## Screening single layers for a target electron affinity

Which of 10 single layers has an electron affinity of 0.868 eV, give or take 0.070 eV? To answer this, we calculate the electron affinity of one candidate after another, using SCAN in VASP 6.6.1. Before these calculations, all structures were relaxed with a different method, rev-vdW-DF2. The following table shows the band gap for each candidate, as obtained in earlier calculations.

| candidate | band gap (eV) |
|---|---|
| CrBr3 | 2.530 |
| SnO | 2.865 |
| GeC | 2.262 |
| SnPS3 | 1.935 |
| Sb4Te3Se3 | 0.692 |
| WS2 | 1.938 |
| WMoTe4 | 1.205 |
| SnBiSbTe4 | 0.747 |
| BN | 5.229 |
| SnSe | 1.104 |

For single layers, earlier results suggest that a larger band gap mostly goes with a smaller electron affinity. This trend helps us decide which candidate to try next. The calculation for SnO, our first candidate, yields 2.830 eV. Too high. A crystal with a larger band gap should bring us closer, so we try BN with 5.229 eV, which gives 0.839 eV. With this result the search is over, because this crystal is the one being sought.